We search 9 crystals of space group Cm for a bulk modulus of 61 GPa within 2 GPa, calculating each candidate separately with r2SCAN in the unnamed plane-wave code.

Earlier calculations give the mean nearest-neighbour distance of each candidate, listed below.

```
candidate     mean nearest-neighbour distance (Å)
Si10GeC                                      2.21
Sc3Ga2InN6                                   2.18
Sc2AlBP4                                     2.23
Si2Ge4SnPb                                   2.47
Ga4SbAsP2                                    2.41
Al4SbAsP2                                    2.42
SiGe                                         2.38
Al3In3SbAs4P                                 2.49
AlGa3B2P6                                    2.13
```

The search draws on a trend from earlier results: crystals of space group Cm with a larger mean nearest-neighbour distance mostly have a lower bulk modulus.

Sc2AlBP4 comes first and gives a bulk modulus of 83 GPa. Since the value is too high, we move to a larger mean nearest-neighbour distance and calculate SiGe (2.38 Å), which yields 85 GPa. The result for SiGe moves away from the target, against the rule of thumb, so the mean nearest-neighbour distance is not all that counts. To bring the value down, the next candidate is Si2Ge4SnPb, with a larger mean nearest-neighbour distance of 2.47 Å. It gives 62 GPa. That matches the target of 61 GPa within the tolerance, and the search ends after three runs.